For InBSbP (R3m), we seek the biaxial strain in the (0001) plane at which the elastic constant C13 equals 29.3 GPa within 0.6 GPa, using PBEsol calculations in Quantum ESPRESSO 7.5. For reference, the available settings are -1.5, 0, +1.5 and +3 %, and no others.

The first run, at 0 %, gives 36.6 GPa. This is too high. One run does not show which way to go, so a second run is made at -1.5 %. It gives 40.8 GPa. A linear estimate from the last two runs puts the target near +2.6 %. The closest setting that can be used is +3 %, and it gives 28.9 GPa. The result meets the target within the tolerance, which ends the search after three runs.